## Search for a target density among crystals that contain niobium

Among 10 crystals that contain niobium, one is sought whose density equals 9.3 g/cm³ within 0.3 g/cm³. Each candidate is calculated in turn with PBE in VASP 6.6.1.

For all candidates, the mean atomic mass is available in advance, as shown below.

| candidate | structure | mean atomic mass (u) |
|---|---|---|
| HfTi2Nb2N5 | R3m | 53.0 |
| Hf2Nb2C3 | I4/mmm | 82.7 |
| NbSi4C5 | R3m | 26.5 |
| TaNbB2O8 | I-4m2 | 35.3 |
| Nb2W3Mo | P3m1 | 138.9 |
| TiNbSi4 | F222 | 42.2 |
| TiNb5C5 | Cm | 52.0 |
| NbMnBi2 | P-3m1 | 141.5 |
| Ta3NbRu4 | I4/mmm | 130.0 |
| TaNb3O8 | Cmmm | 49.0 |

The choice is guided by earlier results for crystals that contain niobium, in which a higher mean atomic mass was mostly accompanied by a higher density. Starting with Nb2W3Mo, the search obtains a density of 13.9 g/cm³. Since the result is above the target, a crystal with a lower mean atomic mass is chosen next. This is Hf2Nb2C3, whose mean atomic mass is 82.7 u, and its result is 10.2 g/cm³. The result lies above the target, so the search turns to TiNb5C5, whose mean atomic mass of 52.0 u is lower. Its calculated value is 7.2 g/cm³. The value falls short of the target. The next choice is HfTi2Nb2N5, which has a higher mean atomic mass of 53.0 u, and the calculation gives 8.4 g/cm³. The interval from 53.0 u to 82.7 u is where, according to the results and the guiding rule, the mean atomic mass of the wanted crystal should lie. None of the candidates not yet computed falls inside it, and the search therefore ended without a result. Its closest approach was Hf2Nb2C3, at 10.2 g/cm³.